InCuSn (P4mm): pressure required for a given mean nearest-neighbour distance

The question was at which pressure the mean nearest-neighbour distance of InCuSn (P4mm) would be 2.8604 Å, with a tolerance of 0.0020 Å. It was answered by runs with PBEsol in GPAW. The runs were restricted to the following settings: 0, 1, 2 and 4 GPa.

Starting at 1 GPa, the calculation returned 2.8700 Å.

The value so far was too high. Since pressure usually brings the atoms closer together, the next run used 4 GPa, which gave 2.8425 Å.

A linear estimate from the last two runs gave about 2.0 GPa, and the calculation was therefore made at 2 GPa, the nearest setting, yielding 2.8603 Å.

This met the tolerance, and the search stopped after three runs.